### Strain along [0001] under uniaxial stress as a route to a target density in Ga2O3 (R-3c)

Which strain along [0001] under uniaxial stress gives Ga2O3 (R-3c) a density of 6.393 g/cm³, within 0.007 g/cm³, is determined here by calculations with PBEsol in VASP 6.6.1. Runs could be performed at -2, -1, 0, +1 and +2 % and at no other settings.

The search begins at +2 %, which gives 6.326 g/cm³.

The value so far was too low. Since stretching a crystal usually lowers its density, the next run moved to 0 %, which gave 6.394 g/cm³.

That result is within the tolerance, and no further runs were needed.

Interpolating between the runs places the exact value of 6.393 g/cm³ at about +0.03 %.